**Search over biaxial strain in the (001) plane for the density of TaCrO4 (Cmmm)**

Sought: the biaxial strain in the (001) plane that gives TaCrO4 (Cmmm) a density of 7.606 g/cm³ ± 0.020 g/cm³. Method: PBE. Program: VASP. Calculations are available only at -3, -2, -1 and 0 %.

The search begins at 0 % with a result of 7.411 g/cm³. The result is too low. The next setting, -1 %, was taken on the side indicated by the fact that stretching a crystal usually lowers its density. It gave 7.513 g/cm³. By a linear estimate from the two latest runs, the target lies at about -1.9 %. The run is made at -2 %, the nearest possible setting, and gives 7.619 g/cm³. The deviation from the target 7.606 g/cm³ is within the tolerance, so the search stops here.